# Tuning the lattice parameter c of Li4Cd2GeSnS8 (Pm) through the pressure

Our aim is a lattice parameter c of 6.7354 Å for Li4Cd2GeSnS8 (Pm), within 0.0070 Å, by choosing the pressure. We find the right setting through PBEsol calculations done with the unnamed plane-wave code. For this question, results are available only for 0, 0.5, 1 and 2 GPa.

We begin at 1 GPa, which gives 6.8032 Å.

The result is too high. Physics helps with the next choice here: pressure usually shortens the lattice parameters. Following this, we move to 2 GPa, which gives 6.7337 Å. With this, the target of 6.7354 Å is met within the tolerance, and we stop.